Calculations with PBEsol in Quantum ESPRESSO are used to establish the share of P replaced by As that gives AlP (zinc blende) a mean nearest-neighbour distance of 2.382 Å, to within 0.005 Å. Calculations are available only at the settings 0, 25, 50, 75 and 100 %.

The first run, at 75 %, gives 2.414 Å. As the result is too high and a single run does not indicate the direction, a second calculation is performed at 50 %, yielding 2.399 Å.

A straight line through the last two runs reaches the target at about 22 %. The nearest available setting, 25 %, gives 2.383 Å. The result agrees with the target, 2.382 Å, to within the tolerance. The search is therefore stopped.

A complete record of the runs, arranged in the order of execution, is given in the table below.

| share replaced (%) | mean nearest-neighbour distance (Å) |
|---|---|
| 75 | 2.414 |
| 50 | 2.399 |
| 25 | 2.383 |